The shear modulus is to be calculated, candidate by candidate, for 10 crystals of the NiAs type until one matches 110.25 GPa within 4.00 GPa. All runs use r2SCAN in the unnamed plane-wave code. The table lists the mean nearest-neighbour distance for every candidate, taken from previous calculations.

```
candidate  mean nearest-neighbour distance (Å)
ScS                                       2.63
MoN                                       2.17
WN                                        2.19
AlRu                                      2.55
SiSn                                      2.83
PdSb                                      2.76
SiPb                                      2.94
SiGe                                      2.61
NbC                                       2.24
LaAs                                      3.13
```

Among crystals of the NiAs type, previous calculations indicate that those with a larger mean nearest-neighbour distance tend to have a lower shear modulus. The search uses this trend. For PdSb, the first candidate, the shear modulus comes out as 34.86 GPa. To raise the result, the search moves to a smaller mean nearest-neighbour distance with NbC (2.24 Å), which gives 134.52 GPa. This is too high, so a crystal with a larger mean nearest-neighbour distance follows: AlRu, with 2.55 Å. It gives 110.35 GPa. This crystal meets the target of 110.25 GPa within the tolerance, so the search stops here.